For NbRu2Mo (P4/mmm), the biaxial strain in the (100) plane is varied until the volume per atom reaches 14.76 Å³ within 0.02 Å³. All runs use PET-OMAD-S in UPET. The set of permitted settings is limited to -0.75, 0, +0.75 and +1.5 %.

The first run, at 0 %, gives 14.88 Å³.

It is known that stretching a crystal usually gives it more volume. As the value so far is too high, -0.75 % is the appropriate next setting. It yields 14.77 Å³. At -0.75 % the value is 14.77 Å³, which meets the target. The search ends after two runs.